## Share of N replaced by P and the mean nearest-neighbour distance of NaCN (Pmmn)

The share of N replaced by P required for NaCN (Pmmn) to have a mean nearest-neighbour distance of 1.6045 Å, within a tolerance of 0.0100 Å, is found through a series of PBEsol calculations in GPAW 26.7.0. Runs can be carried out at 0, 25, 50 and 75 %, and at no other setting.

Starting at 75 %, the calculation returns 1.8300 Å. The value from the first run, made at the end of the available range, is too high. The search accordingly moves to the settings that remain on one side, beginning with 25 %, which gives 1.6969 Å. Continuing in the same direction, the next run at 0 % gives 1.6090 Å. The result therefore matches the target of 1.6045 Å within the tolerance, and no further runs are needed.